Searching crystals of the NiAs type for a chosen Debye temperature

Which of these 13 crystals of the NiAs type reaches a Debye temperature of 360 K? A miss of up to 20 K is allowed. We compute the Debye temperature of one candidate after another, using PET-OMAD-S in UPET.

The table shows the volume per atom for every candidate, taken from earlier calculations.

| candidate | volume per atom (Å³) |
|---|---|
| MoP | 14.1 |
| AuSn | 22.5 |
| ZrSi | 19.9 |
| PtBi | 22.6 |
| GaAs | 19.0 |
| IrPb | 20.8 |
| GeTe | 26.2 |
| NbP | 15.6 |
| SiGe | 17.6 |
| WN | 10.0 |
| CoSb | 16.3 |
| ScN | 11.5 |
| AlAg | 16.1 |

Among crystals of the NiAs type, a larger volume per atom mostly goes with a lower Debye temperature. We use this to choose the next candidate.

We begin with GeTe. It gives 230 K. The value falls short. We choose PtBi next, since its volume per atom, 22.6 Å³, is smaller. It gives 172 K. So PtBi moved us away from the target. The rule of thumb fails here, and the volume per atom is not the whole story. The search goes on. A smaller volume per atom should bring the value up. So we try GaAs, at 19.0 Å³. The result is 171 K. The result for GaAs moved away from the target, against the rule of thumb. So the volume per atom is not all that counts. We carry on. A smaller volume per atom should bring the value up. So we try MoP, at 14.1 Å³. The result is 561 K. The last two results, joined by a straight line, point to a volume per atom of roughly 16.6 Å³. Next: CoSb (16.3 Å³), result 358 K. This crystal meets the target of 360 K. The search is complete.